A crystal with a specified effective electron mass from among crystals of space group Cc that contain nitrogen

Calculations with the unnamed code at the PBEsol level were carried out candidate by candidate to find which of 8 crystals of space group Cc that contain nitrogen has an effective electron mass of 0.144 mₑ within 0.010 mₑ. Earlier calculations provide the minimum direct gap for every candidate, as summarized below.

| candidate | minimum direct gap (eV) |
|---|---|
| HfSiN2O | 3.7 |
| SiGeN2O | 3.8 |
| Ge2SnN4 | 0.9 |
| Ge2SiN4 | 2.7 |
| SiGe5N8 | 2.8 |
| Si3Ge3N8 | 3.5 |
| ZrSiN2O | 3.4 |
| SiSnN2O | 2.4 |

In earlier results for crystals of space group Cc that contain nitrogen, crystals with a larger minimum direct gap mostly had a larger effective electron mass as well, which guides the selection here. A first calculation for SiSnN2O gives 0.400 mₑ. With the result above the target, we turned to Ge2SnN4, whose minimum direct gap of 0.9 eV is smaller, and found 0.149 mₑ. The search therefore ends with this crystal, which is the one that was sought.